Pressure and the mean nearest-neighbour distance of PbTiO3 (cubic perovskite)

The task is to find the pressure at which the mean nearest-neighbour distance of PbTiO3 (cubic perovskite) reaches 2.108 Å, within 0.002 Å. PBEsol calculations in Quantum ESPRESSO provide the answer. We can run calculations only at 0, 4, 8 and 12 GPa.

We start at 0 GPa and obtain 2.122 Å. The current result is too high, and pressure usually brings the atoms closer together. The search therefore tries 8 GPa next and obtains 2.095 Å. A linear estimate from the last two results points to roughly 4.1 GPa, so the next run goes to 4 GPa, the closest available setting, and returns 2.108 Å. This is close enough to 2.108 Å to meet the tolerance, so no further runs follow.